The task is to determine the thickness of a film with (100) faces that brings the net spin moment per atom of MnGaGe (P4/nmm) to 0.87 μB, allowing a deviation of 0.01 μB. Each run is a PBE calculation in VASP 6.6.1. Consider only 3.9, 5.9, 7.9 and 9.9 Å, since runs at any other setting are not possible here.

Start with 3.9 Å. The result is 1.08 μB. The first value is too high, and it was obtained at an end of the range. Only one direction is left. Setting 7.9 Å gives 0.87 μB. The tolerance is satisfied, and the search is complete.